### Selecting from crystals of 5 elements by band gap

The question here is which of the 15 crystals of 5 elements comes to a band gap of 0.84 eV, to within 0.10 eV. Calculations are done one candidate at a time, with PBEsol in GPAW.

The table below lists the formation energy of each candidate, taken from earlier calculations.

| candidate | formation energy (eV/atom) |
|---|---|
| Ca6Ti2CoNiO12 (R32) | -2.6350 |
| Cs3RbIBrCl2 (P4/mmm) | -1.8729 |
| ZnBeGeSnP4 (Aem2) | -0.1803 |
| CoNi2PtSi2Ge2 (Pm) | -0.4879 |
| CaZrTiPbO6 (Pmm2) | -2.8339 |
| CaTiSnPbO6 (F-43m) | -2.2781 |
| HfTi2VSi4Ge4 (C222) | -0.5124 |
| ZnCu2GeTe3Se (P1) | -0.1901 |
| Ba4Y2ScGaSe10 (Cm) | -1.7864 |
| CsPbIBrCl (Pmmm) | -1.3680 |
| CsRbSn2Pb2O7 (P3) | -1.4583 |
| Zn2Cu4SiGeS8 (C2) | -0.5462 |
| ZnCu2SnSe3S (P1) | -0.3990 |
| Li2AlGaTeSe3 (P1) | -0.8735 |
| Mg2Cd2HgSe4S (Pm) | -0.7724 |

For crystals of 5 elements, earlier results link a higher formation energy to a smaller band gap in most cases, so candidates were chosen with this in mind.

1. A first calculation for HfTi2VSi4Ge4 returns 0.00 eV.
2. To bring the value up, a candidate with a lower formation energy is needed. Li2AlGaTeSe3, whose formation energy is -0.8735 eV/atom, gives 2.13 eV.
3. On a linear estimate the target corresponds to a formation energy of about -0.6548 eV/atom. Among those left, Zn2Cu4SiGeS8 lies closest with -0.5462 eV/atom. Its result is 0.90 eV.

This crystal is therefore the one sought, and the search ends here.